**Finding a target minimum direct gap among crystals of space group P2_1**

We look for a crystal with a minimum direct gap of 2.904 eV, within 0.060 eV. There are 8 crystals of space group P2_1 to choose from. Each candidate is calculated on its own, with SCAN in VASP. Before these calculations, the structures were relaxed with a different method, PBE. Each candidate has a known mean atomic mass. You find it in the following table.

```
candidate  mean atomic mass (u)
SnSiO4                    35.13
HfTiO4                    48.39
SiCO4                     17.35
SiGeO4                    27.45
YTaO4                     55.64
ScTaO4                    48.32
Hf2S3O                    78.19
LuTaO4                    69.99
```

Which candidate comes next? For crystals of space group P2_1, earlier results help. A higher mean atomic mass there mostly means a smaller minimum direct gap. Candidate 1 is SiGeO4. We get a minimum direct gap of 4.503 eV. The result is too high. Next comes a crystal with a higher mean atomic mass. We take HfTiO4 (48.39 u) and get 2.906 eV. This value is close enough to 2.904 eV. We have found our crystal.